You wanted to know which of the 11 crystals of three elements has a shear modulus of 60.28 GPa, within 4.00 GPa. Since the shear modulus has to be calculated for one candidate at a time, I ran them one after another with PET-OMAD-S in UPET. The following table gives the volume per atom of all the candidates, as found in earlier calculations.

```
candidate  structure  volume per atom (Å³)
YRu2P2        I4/mmm                  15.2
BaLiBi      P6_3/mmc                  32.3
LiSc2Rh      Heusler                  16.9
TiTaAg2        P-6m2                  16.7
Al2TeS2       I4_1md                  24.9
Nb3Al2W3         R32                  16.1
Lu3PbC         Pm-3m                  21.3
MgHgTe2        P-4m2                  33.9
Nb2BAs      P6_3/mmc                  14.6
Mg3Sb2P4       P-43m                  25.0
Ti6CN5          C2/m                   9.4
```

Since earlier results for crystals of three elements show that a larger volume per atom mostly comes with a lower shear modulus, I let this guide the choice. The first candidate was Nb3Al2W3, with a shear modulus of 86.10 GPa. Being too high, the result pointed to a crystal with a larger volume per atom. That was Lu3PbC, at 21.3 Å³, with a result of 60.05 GPa. That makes this crystal the one being looked for, and the search stops here.